We have 9 crystals that contain niobium and want one with a maximum zone-centre phonon frequency without LO shift of 539 cm⁻¹, allowing 20 cm⁻¹. Calculations with LAK in VASP 6.6.1 are made for one candidate at a time. The volume per atom of each candidate is known from earlier calculations and is listed below.

```
candidate         structure  volume per atom (Å³)
NbBi                 I4_1md                 24.38
LiNbO3     cubic perovskite                 12.37
NbP                  I4_1md                 16.35
NbN               rock salt                 11.05
NbC               rock salt                 11.48
YNbO4                  Cmmm                 13.54
NbNiSi         half-Heusler                 15.58
AgNbO3     cubic perovskite                 12.75
NbAlO4                P-4m2                 10.23
```

Earlier results for crystals that contain niobium show that those with a larger volume per atom mostly have a lower maximum zone-centre phonon frequency without LO shift. We use this to guide the choice.

Our first candidate, NbP, has a maximum zone-centre phonon frequency without LO shift of 381 cm⁻¹. Since we are below the target, we choose a crystal with a smaller volume per atom. AgNbO3, at 12.75 Å³, gives 474 cm⁻¹. The last two results, joined by a straight line, reach the target at a volume per atom of roughly 10.23 Å³. NbAlO4, with 10.23 Å³, is the nearest candidate left, and its result is 728 cm⁻¹. Joining the last two results by a straight line, we expect the target at a volume per atom near 12.11 Å³. The closest remaining candidate is LiNbO3 (12.37 Å³), which gives 536 cm⁻¹. The search is finished, since this crystal comes close enough to 539 cm⁻¹. It took four runs.